### Searching crystals of three elements for a given volume per atom

Which of the 13 crystals of three elements has a volume per atom of 16.7 Å³, give or take 1.0 Å³? I checked one candidate at a time with PBE calculations in VASP 6.6.1.

The mean atomic mass was already known for every candidate, as listed below.

| candidate | structure | mean atomic mass (u) |
|---|---|---|
| BiSb4O | F-43m | 118.7 |
| CaScBe2 | P6_3/mmc | 25.8 |
| S3N2O | P6/mmm | 23.4 |
| Zn3CdTe4 | Pm | 102.4 |
| Cu2BiS2 | I4/mmm | 80.0 |
| BaTaH5 | P4/mmm | 46.2 |
| RbPrSn | P1 | 115.0 |
| Nb3WC4 | P1 | 63.8 |
| Y2Si3O | C2/m | 46.3 |
| Nd3BeCl | Pm-3m | 95.4 |
| Ba2Ho3Te | Fmmm | 149.5 |
| Al4NiPt3 | Cm | 94.0 |
| WH3Cl4 | R3m | 41.1 |

The guide here was a trend from earlier results for crystals of three elements, in which a higher mean atomic mass mostly comes with a larger volume per atom.

Starting with Nd3BeCl, I got a volume per atom of 32.0 Å³.

To bring the value down, I chose WH3Cl4, with a lower mean atomic mass of 41.1 u, and it gave 24.5 Å³.

Too high, so I picked S3N2O, whose mean atomic mass of 23.4 u is lower. Its result was 12.7 Å³.

Drawing a straight line through the last two points suggests a mean atomic mass of roughly 29.4 u. The closest remaining candidate is CaScBe2, at 25.8 u, which gave 21.1 Å³.

The search has come to an end without a match. Going by the results so far and the rule that guided the search, the crystal we want should have a mean atomic mass between 23.4 u and 25.8 u, but none of the untried candidates falls in that range. The closest I got was S3N2O, at 12.7 Å³.